# Which of the crystals of two elements has the wanted transverse speed of sound: work so far

We are looking for a crystal among 14 crystals of two elements whose transverse speed of sound is 1.23 km/s, to within 0.09 km/s. Each candidate is calculated with PET-OMat-S in UPET, one after the other.

Earlier calculations already give the mean nearest-neighbour distance for every candidate. These values are collected here.

| candidate | mean nearest-neighbour distance (Å) |
|---|---|
| HfAg3 (Cu3Au type) | 2.9968 |
| InSb (wurtzite) | 2.8717 |
| TaNb (CsCl type) | 2.8736 |
| Co5Os (R32) | 2.4878 |
| FeW3 (R-3m) | 2.6961 |
| Al2Se3 (R-3c) | 2.5513 |
| YSe (rock salt) | 2.8845 |
| Co3Cu (P-6m2) | 2.4584 |
| Rh3Ge (Cu3Au type) | 2.7167 |
| SiGe2 (P3m1) | 2.4345 |
| Ru8W (I4/mmm) | 2.6883 |
| TlCl (rock salt) | 3.2618 |
| ThIr (Cmcm) | 2.9020 |
| Ni3Ge2 (P-6m2) | 2.3671 |

We let earlier results guide the search. For crystals of two elements, those with a larger mean nearest-neighbour distance have mostly shown a lower transverse speed of sound.

For the first candidate, InSb, the result is 1.89 km/s. Since the value is too high, we picked HfAg3, which has a larger mean nearest-neighbour distance of 2.9968 Å. The result is 1.25 km/s. This is within the tolerance, so this crystal is the one sought.